Which of 8 crystals of three elements has a minimum optical phonon frequency of 88 cm⁻¹, within 1 cm⁻¹? The minimum optical phonon frequency is calculated with PET-OMat-S in UPET, one candidate at a time. The table lists the bulk modulus of each candidate from earlier calculations.

```
candidate,structure,bulk modulus (GPa)
ZrHf2V,Imm2,97.0
NiCu3Ag2,C2/m,127.8
Co2PtGe6,Immm,118.2
NaAgSe,Pnma,39.9
Cr3Fe3Ge2,P-6m2,134.7
Ni2CuSn,Amm2,148.1
Co2NiCu,I4/mmm,182.8
ZnCdO2,R3m,102.4
```

For crystals of three elements, earlier results link a higher bulk modulus to a higher minimum optical phonon frequency in most cases, which guides the choice of candidate.

The first result, for NaAgSe, is 34 cm⁻¹. That is too low, so a crystal with a higher bulk modulus comes next: ZrHf2V, with 97.0 GPa. It gives 70 cm⁻¹. A linear estimate from the last two results points to a bulk modulus of about 125.5 GPa. The nearest remaining candidate is NiCu3Ag2, at 127.8 GPa, which gives 88 cm⁻¹. This is the crystal that was looked for, and the search ends.